# Identifying a crystal with a prescribed longitudinal speed of sound among crystals of space group R3m that contain nitrogen

We searched among 11 crystals of space group R3m that contain nitrogen for one with a longitudinal speed of sound of 7.22 km/s, within 0.20 km/s, calculating the longitudinal speed of sound with PBEsol in VASP for one candidate at a time. For all candidates, the mean atomic mass is available in advance and is summarized below.

| candidate | mean atomic mass (u) |
|---|---|
| MgGeN2 | 31 |
| B2PN | 17 |
| Y2ScInN4 | 49 |
| HgNO3 | 53 |
| TaMoN | 97 |
| Y2AlInN4 | 47 |
| InBSbN | 65 |
| Y2ScAlN4 | 38 |
| ZrSiGe4N8 | 37 |
| InNO3 | 35 |
| AlGa3P3N | 43 |

The choice of candidates was guided by earlier results for crystals of space group R3m that contain nitrogen, in which a higher mean atomic mass mostly goes together with a lower longitudinal speed of sound.

For the first candidate, InNO3, we obtain a longitudinal speed of sound of 2.51 km/s. The value falls short of the target, and we therefore selected B2PN, whose mean atomic mass of 17 u is lower. Its calculation gives 12.14 km/s. Going by a linear estimate through the last two results, the target lies at a mean atomic mass near 26 u. Among the remaining crystals, MgGeN2 is closest with 31 u, and it gives 7.33 km/s. Its value matches the target of 7.22 km/s within the tolerance, so this is the crystal that was sought.